# Finding the biaxial strain in the (001) plane that gives TiPt3Si4 (Pm) the wanted volume per atom

Here's a search for the biaxial strain in the (001) plane at which TiPt3Si4 (Pm) has a volume per atom of 15.654 Å³ (tolerance 0.030 Å³). All runs are PET-MAD-S 1.6, done in UPET 0.3.1. Runs are limited to -1.5, 0, +1.5 and +3 %, and no other settings are available.

First run: 0 %, giving 15.215 Å³.

As the value is too low and stretching a crystal usually gives it more volume, the search shifts to +3 %. That run gave 15.665 Å³.

That sits within the tolerance of the target, so no further runs are needed. Total: two runs.

Interpolated between the runs, the setting for exactly 15.654 Å³ is about +2.93 %.